The question is which pressure gives Ga2Pt (antifluorite) a Fermi velocity of 10.68 ×10⁵ m/s, allowing a deviation of 0.05 ×10⁵ m/s. I answer it with GPAW 26.7.0, at the PBE level. The available settings are limited to 0, 2, 4 and 6 GPa. No other settings can be run.

I start at 0 GPa and obtain 9.89 ×10⁵ m/s. I began at an extreme setting, and the value came out too low. That leaves the settings on a single side, and of these I take 4 GPa next. The result is 10.57 ×10⁵ m/s. The last step went the right way but not far enough, so I go on to 6 GPa. It gives 10.80 ×10⁵ m/s. I end the search without a match. Between 4 GPa and 6 GPa, two neighbouring settings, the result passes 10.68 ×10⁵ m/s, yet both fall outside the tolerance. Of the two, 4 GPa comes closest with 10.57 ×10⁵ m/s. Interpolating linearly, I place the target at about 5.0 GPa.